To find out which pressure brought the lattice parameter b of ZnCd4HgS6 (Cm) to 4.129 Å (within 0.005 Å), I did a series of calculations in SevenNet with SevenNet-0. The set of settings open to calculation was 0, 1, 2, 3 and 4 GPa, and nothing else.

The first run, at 0 GPa, gave 4.138 Å. With the result too high, I used the fact that pressure usually shortens the lattice parameters to pick the side of the next step. 2 GPa gave 4.088 Å. The target was bracketed by the runs at 0 GPa and 2 GPa. A run at 1 GPa, between those, gave 4.112 Å. I stopped once it was clear that no setting would work. 0 GPa and 1 GPa are neighbours, and their results enclosed 4.129 Å, but neither came within the tolerance. A straight line through the two results crosses the target at about 0.3 GPa. The closest actual result was 4.138 Å, for 0 GPa.